Crystals of space group P6_3/mmc: a search by maximum zone-centre phonon frequency without LO shift

Among 9 crystals of space group P6_3/mmc, which one has a maximum zone-centre phonon frequency without LO shift of 296 cm⁻¹, within 10 cm⁻¹? Calculations with HSE06 in the unnamed plane-wave code check one candidate at a time.

Each candidate has a known volume per atom from earlier calculations. See the table.

| candidate | volume per atom (Å³) |
|---|---|
| CaCuSb | 23.6 |
| CaCuAs | 20.1 |
| MoP | 14.1 |
| Ta2Al3Rh | 15.2 |
| Ti2In | 18.3 |
| Ta2Al3Ir | 15.2 |
| Zr2GaC | 16.9 |
| CaCuP | 18.6 |
| ZnWN2 | 9.8 |

Earlier results for crystals of space group P6_3/mmc help here. In these, the maximum zone-centre phonon frequency without LO shift is mostly lower when the volume per atom is larger.

The first candidate is ZnWN2. Its maximum zone-centre phonon frequency without LO shift comes out as 772 cm⁻¹. Too high. Next is CaCuAs, whose volume per atom is larger (20.1 Å³). The result is 249 cm⁻¹. The last two results give a straight line. The target lies at a volume per atom of about 19.2 Å³. Of the candidates left, CaCuP is closest (18.6 Å³). It gives 293 cm⁻¹. This crystal fits. The search stops here.